We look for the biaxial strain in the (010) plane at which W3MoS8 (Imm2) has a band gap of 1.156 eV. A difference of 0.009 eV is allowed. The runs use r2SCAN+rVV10 in VASP. We can only run the calculation at -3, -2, -1 and 0 %. No other settings are available.

We begin with 0 % and obtain 1.072 eV. The first run used the setting at one end of the range, and its result was too low. Only settings on one side remain. The next run uses −2 % and gives 1.174 eV. The target lies between the results at −2 % and 0 %. So we try −1 %, which lies between them. It gives 1.127 eV. The search ends without a match. The settings −2 % and −1 % are next to each other, and 1.156 eV lies between their results. Both miss the tolerance. −2 % comes closest, at 1.174 eV. Linear interpolation between the two gives about −1.6 %.

The runs are summed up in the table that follows. They appear in the order in which they were made.

```
strain (%)  band gap (eV)
0                   1.072
−2                  1.174
−1                  1.127
```